## Share of Al replaced by In and the density of Al3GaO6 (Cm)

Question: at which share of Al replaced by In does the density of Al3GaO6 (Cm) reach 5.795 g/cm³, within 0.100 g/cm³? Calculations with PBE in SIESTA answer it. Runs can be made only at 0, 33.3, 66.7 and 100 %. Settings in between cannot be run.

Start at 0 %. Result: 4.110 g/cm³. The first run used a setting at one end of the range. Its result was too low. Only settings on one side remain. The next run uses 66.7 % and gives 5.754 g/cm³. The target was 5.795 g/cm³. This result is within the tolerance, so the search ends.